# On the biaxial strain in the (111) plane required for a given strain normal to the plane in Si (Pm-3m)

The question addressed here is what biaxial strain in the (111) plane gives Si (Pm-3m) a strain normal to the plane of -1.491 %, allowing a deviation of 0.400 %. It is answered by calculations with PBEsol in Quantum ESPRESSO 7.5. Only the following settings can be computed: -2, -1, +1 and +2 %.

The search begins at -2 %, where the result is 4.072 %. So far the value is too high. It is known that a crystal that is stretched in a plane usually gets thinner across it. The search therefore continues with -1 %, and the result is 1.317 %. Since the last change was in the correct direction but insufficient, +2 % is tried next and yields -3.139 %. A straight line through the last two runs reaches the target at about +0.9 %. The nearest available setting, +1 %, gives -1.389 %. This value meets the target within the tolerance, and the search is therefore complete.